### The band gap across crystals of space group R-3 and the search for a chosen value

Calculations with PBEsol in VASP are used to search 10 crystals of space group R-3 for one whose band gap comes to 2.6 eV, allowing a deviation of 0.1 eV, with one candidate calculated at a time. The mean nearest-neighbour distance of each candidate, known from earlier calculations, is listed in the following table.

```
candidate   mean nearest-neighbour distance (Å)
NaBiO3                                   2.1571
Li8PtO6                                  1.9154
TiZnF6                                   1.8915
Li2TaVO6                                 1.9024
AgPO3                                    1.8362
LaScB2S6                                 1.9946
RbSn2N3O12                               1.5345
Ti3CN                                    2.0766
ScCu3Se3                                 2.4339
FeCo12Ir                                 2.4360
```

For crystals of space group R-3, earlier results indicate that a larger mean nearest-neighbour distance mostly comes with a smaller band gap. This relation is used to direct the search.

The search begins with Li2TaVO6, whose band gap comes out as 1.4 eV. The result lies below the target, so the next candidate should have a smaller mean nearest-neighbour distance. This is RbSn2N3O12, whose mean nearest-neighbour distance is 1.5345 Å, and it yields 2.6 eV. This crystal thus meets the target of 2.6 eV, which concludes the search.